**Crystals that contain niobium: identification of a crystal with a specified density**

The search covers 11 crystals that contain niobium, with the aim of finding a density of 6.5 g/cm³ (tolerance 0.3 g/cm³). Candidates were calculated one after another with rSCAN in GPAW. The following table lists the known mean atomic mass of each candidate.

```
candidate,mean atomic mass (u)
TaNbAsP (Imm2),95
Ta3Nb3As4C2 (P-3m1),95
NbRh (P4/mmm),98
KNbO3 (Amm2),36
NbIrRu2 (Heusler),122
NbFeSb (half-Heusler),90
TaNbW2 (Heusler),160
NbV2N3 (P-6),39
NbAl (WC type),60
NbC (WC type),52
Nb3Ga (Pm-3n),87
```

The choice of candidates relied on earlier results for crystals that contain niobium, in which the density is mostly higher where the mean atomic mass is higher. The first candidate is NbC, with a density of 7.6 g/cm³. The value lies above the target. NbV2N3, whose mean atomic mass is lower at 39 u, was calculated next and gives 6.5 g/cm³. This crystal meets the criterion, and the search stops here.